Searching crystals of three elements for a chosen elastic constant C33

The aim was to find, among 10 crystals of three elements, one whose elastic constant C33 is 166.20 GPa to within 10.00 GPa, calculating candidates one after another with PET-OMat-S in UPET 0.3.1. From earlier calculations, the candidates have the following values of mean nearest-neighbour distance.

```
candidate          mean nearest-neighbour distance (Å)
HfTiSi (R3m)                                    2.5173
EuSiN2 (P3m1)                                   1.8914
ZrAlC2 (P4/mmm)                                 2.2321
CsRb2Ga9 (I-4m2)                                2.8698
K5CuSe3 (P-62m)                                 2.9064
ScInN2 (P4/nmm)                                 2.2521
Ni3Ag3Sn2 (R3m)                                 2.6521
FeCo8Ni (P3m1)                                  2.4637
In2NiAg (Heusler)                               2.8646
Co2PdSi6 (P-3m1)                                2.3112
```

Earlier results for crystals of three elements show that those with a larger mean nearest-neighbour distance mostly have a lower elastic constant C33, which guides the choice among these candidates.

Starting with FeCo8Ni, we obtain 272.42 GPa.

The value is above the target, and the next candidate therefore has a larger mean nearest-neighbour distance. For In2NiAg, with 2.8646 Å, the result is 93.90 GPa.

Joining the last two results by a straight line suggests a mean nearest-neighbour distance of roughly 2.7022 Å. The closest remaining candidate is Ni3Ag3Sn2, at 2.6521 Å, which yields 173.71 GPa.

The target, 166.20 GPa, is thus matched within the tolerance, and the search ends with this crystal after three runs.